## A crystal with the wanted elastic constant C33 among crystals that contain strontium

Goal: find which of 16 crystals that contain strontium has an elastic constant C33 of 84.83 GPa, within 8.00 GPa. We calculate the elastic constant C33 one candidate at a time with MACE-MPA-0 in MACE. Earlier calculations give the mean nearest-neighbour distance for each candidate, listed in the table below.

| candidate | mean nearest-neighbour distance (Å) |
|---|---|
| Sr3SO2 (P-3m1) | 2.711 |
| Sr2CaTe3 (P-3m1) | 3.289 |
| Sr6GaN5 (P6_3/mcm) | 2.370 |
| Sr5TeSe4 (I4/m) | 3.129 |
| SrGa2 (P6/mmm) | 2.834 |
| Sr2Au2AsP (P-6m2) | 2.808 |
| SrAs2O6 (P-31m) | 1.944 |
| SrGeS3 (R32) | 2.549 |
| Sr2Mg3As2O2 (I4/mmm) | 2.460 |
| Ba2SrHf3O9 (P4/mmm) | 2.256 |
| BaSrVSnO6 (P3m1) | 2.131 |
| Sr2VBiO6 (P4/mmm) | 2.150 |
| BaSrBiSb5 (P4/mmm) | 3.494 |
| SrHfCO (P3m1) | 2.154 |
| SrHfO2 (R3m) | 2.140 |
| SrCuO2 (P4/mmm) | 2.140 |

Within crystals that contain strontium, earlier results show that a larger mean nearest-neighbour distance mostly means a lower elastic constant C33. The search relies on this rule for these crystals only.

The calculation for BaSrBiSb5, our first pick, gives 52.61 GPa.

Too low. We pick Sr2CaTe3 with a smaller mean nearest-neighbour distance of 3.289 Å and obtain 55.26 GPa.

The result lies below the target. Next is Sr5TeSe4, whose mean nearest-neighbour distance is smaller (3.129 Å), and it yields 87.13 GPa.

That settles it. This crystal is the one sought, found after three runs.